The aim is to find, among 13 crystals of four elements, a crystal whose maximum zone-centre phonon frequency without LO shift equals 594.7 cm⁻¹ to within 20.0 cm⁻¹. Candidates are evaluated successively by MACE-MPA-0 calculations with MACE 0.3.16.

For each candidate, the mean nearest-neighbour distance has been determined in earlier calculations. These values are collected below.

```
candidate    structure  mean nearest-neighbour distance (Å)
In2CdGeO6        P-6m2                                2.015
Li2ZrWO6            R3                                1.979
BaCuSnO4          I4mm                                2.127
Hf2VRuO8          Cmm2                                2.002
Sc2ZnGeO6         I4/m                                1.934
Ti2TaAlW4       P4/mmm                                2.748
HfTiNb2Si4         R3m                                2.558
NiPd4Pt3Si8         Pm                                2.416
Co3PdRuSi10       Imm2                                2.331
LuAl2GaO6           Cm                                1.862
Mn2CoSnO6           R3                                2.002
Al2Ga2SbAs3         Pm                                2.502
AlGaPN             R3m                                2.051
```

Within crystals of four elements, a larger mean nearest-neighbour distance has mostly been found together with a lower maximum zone-centre phonon frequency without LO shift in previous results, and this observation informs which candidate is examined next.

For the first candidate, Li2ZrWO6, the calculation yields 877.6 cm⁻¹. The result being too high, the search proceeds to Co3PdRuSi10, whose mean nearest-neighbour distance of 2.331 Å is larger. It returns 374.4 cm⁻¹. From a straight line through the last two results, a mean nearest-neighbour distance of about 2.177 Å is expected to meet the target. The remaining candidate nearest to this is BaCuSnO4, at 2.127 Å, giving 564.7 cm⁻¹. A linear estimate from the two most recent results suggests a mean nearest-neighbour distance of approximately 2.095 Å. The nearest remaining candidate is AlGaPN, with 2.051 Å, which yields 591.5 cm⁻¹. With this result, the desired crystal has been found after four runs in total.